### Target mean nearest-neighbour distance in crystals of space group Immm: a candidate search

Among 15 crystals of space group Immm, one with a mean nearest-neighbour distance of 1.987 Å (within 0.030 Å) is sought. Candidates are calculated one after the other with PET-OMat-S in UPET 0.3.1. Already known for each candidate is the mean atomic mass, as listed here:

```
candidate,mean atomic mass (u)
Sc2AlP3,35.0
Sc2AlN3,26.5
Ga2InN3,49.4
Ca2ZnO3,32.3
Ti2CrN3,31.6
NaLiCr2F8,23.8
Na2CuO2,28.3
CoNi2Si6,38.3
HfNb2C3,66.7
Mg2ZnO3,27.0
Sc2AlAs3,56.9
Ca3Ga8,61.6
Pb3SeS2,127.4
VCo2,56.3
Ti3Nb2N5,39.9
```

Among crystals of space group Immm, mean atomic mass and mean nearest-neighbour distance mostly rise together according to earlier results. This trend was used to pick the next candidate. Starting with Pb3SeS2, a value of 3.006 Å is found. To bring the result down, Sc2AlP3 was tried, having a lower mean atomic mass of 35.0 u. It gives 2.577 Å. This is too high, so a crystal with a lower mean atomic mass is taken next: NaLiCr2F8, with a mean atomic mass of 23.8 u. It gives 1.971 Å. This crystal meets the tolerance and is the one that was looked for.